Which of the 10 crystals of space group Cmm2 has a formation energy of −0.83 eV/atom, within 0.08 eV/atom, is found by calculating candidates in turn with r2SCAN in VASP.

Previous calculations provide the mean nearest-neighbour distance of all candidates. They are collected in the following table.

```
candidate      mean nearest-neighbour distance (Å)
Zn2BeCdTe2Se2                               2.4407
Mg3CdTe2S2                                  2.5728
Mg3Zn3Cd2Se8                                2.5212
AlIn3Sb2P2                                  2.5542
MgZn2CdTe2Se2                               2.5718
TiVW2O8                                     1.9257
Be3CdTe2S2                                  2.3012
TaNbW2S8                                    2.3717
TaNbW2O8                                    1.9964
Hf2NbIrO8                                   2.0122
```

For crystals of space group Cmm2, earlier results indicate that the formation energy is mostly higher where the mean nearest-neighbour distance is larger. The choice of candidates follows this trend.

First candidate: TaNbW2O8, with −2.44 eV/atom.

Since the value is below the target, we move to a larger mean nearest-neighbour distance and take TaNbW2S8, whose mean nearest-neighbour distance is 2.3717 Å. The result is −0.81 eV/atom.

The tolerance is met, and the search ends with this crystal.